**Finding the biaxial strain in the (0001) plane that gives GaInSbN (R3m) a chosen density**

Calculations with PBEsol in VASP are used to find the biaxial strain in the (0001) plane at which the density of GaInSbN (R3m) comes to 6.123 g/cm³, within 0.010 g/cm³. The choice is limited to -1, 0, +1 and +2 %, since these are the only settings at which runs can be made.

At −1 %, the first run yields 6.287 g/cm³.
It is known that stretching a crystal usually lowers its density. As the value obtained so far is too high, the search moves to +1 %, and the result there is 6.119 g/cm³.
The result lies within the tolerance, and the search stops here.
Between the runs, the value would equal 6.123 g/cm³ at roughly +0.95 %.